Sought is the biaxial strain in the (010) plane at which TaNbN2 (C2) has an in-plane stress of -4.343 GPa (within 0.600 GPa). Calculations with PET-MAD-S 1.6 in UPET are used for this. No settings other than -1, -0.5, +0.5 and +1 % are accessible for the runs.

A first run at +0.5 % gives 2.590 GPa. It is known that more stretching needs more tensile stress. With the current value too high, the search was therefore moved to -0.5 %, which gave -2.892 GPa. Since the last step was in the right direction but too small, -1 % is calculated next, yielding -5.836 GPa. No available setting gives a result within the tolerance. The target of -4.343 GPa lies between the results for the neighbouring settings -1 % and -0.5 %, but neither result is close enough. The closest is -0.5 %, with -2.892 GPa. A straight line between the two results reaches -4.343 GPa at about -0.75 %.